## Finding a target density among crystals that contain potassium

Among 11 crystals that contain potassium, I searched for the one whose density is 2.44 g/cm³, with a tolerance of 0.10 g/cm³. I calculated the density for each candidate in turn using PBE in GPAW 26.7.0.

The table below lists the mean atomic mass of each candidate, which was already known.

```
candidate   structure  mean atomic mass (u)
KLaTi2O6         Amm2                  37.0
KNaTe2H2           Pm                  53.2
KAs4IO6        P6/mmm                  46.8
KMnBi          P4/nmm                 101.0
K3NaPb8          P3m1                 149.8
K2Au2I3Br3       Fmm2                 109.3
K6CdCl8         Fm-3m                  42.0
KZrPBr2         P-6m2                  64.2
KNa2S3           Amm2                  30.2
K2ICl          P4/mmm                  60.1
K2WBr3Cl3        Fmm2                  67.6
```

Earlier results for crystals that contain potassium show that those with a higher mean atomic mass mostly have a higher density. I used this to guide my choice.

For K2Au2I3Br3, the first candidate, I got a density of 4.51 g/cm³. Because the result was too high, I looked for a lower mean atomic mass and chose K2ICl at 60.1 u. I got 2.49 g/cm³. I took this crystal as the answer, having made two runs.